Finding a match for a given density of states near the Fermi level in crystals that contain oxygen

There are 13 crystals that contain oxygen. We need one with a density of states near the Fermi level of 0.09 states/eV per atom within 0.02 states/eV per atom. Each candidate is run separately with LDA in SIESTA.

Earlier runs already give the volume per atom for all candidates. See the table.

| candidate | structure | volume per atom (Å³) |
|---|---|---|
| ReMoO6 | P4/mmm | 13.204 |
| NbFeSn2O6 | P4/mmm | 11.796 |
| BaBiO3 | C2/m | 16.235 |
| BaSrZrNbO6 | P4mm | 13.536 |
| HfO | rock salt | 11.225 |
| Ba2GeSnO6 | P4/mmm | 12.921 |
| MgSiI2O2 | Pmm2 | 18.356 |
| CrPbO3 | cubic perovskite | 10.959 |
| CoRhSb2O6 | P4mm | 11.287 |
| CuPb2Cl2O2 | I4/mmm | 17.173 |
| GeSnCl2O2 | P4mm | 15.774 |
| In2CO | P-6m2 | 15.128 |
| NiO2 | I4_1/amd | 9.657 |

The choice follows a trend seen in earlier results. For crystals that contain oxygen, those with a larger volume per atom mostly have a lower density of states near the Fermi level.

The first run is on BaSrZrNbO6. It gives 0.20 states/eV per atom.

Too high, so we look for a larger volume per atom. In2CO has 15.128 Å³. It gives 0.13 states/eV per atom.

By a straight line through the last two results, the target lies near 16.038 Å³ in volume per atom. BaBiO3 is closest at 16.235 Å³. It gives 0.09 states/eV per atom.

This is the crystal in question, and the search is done.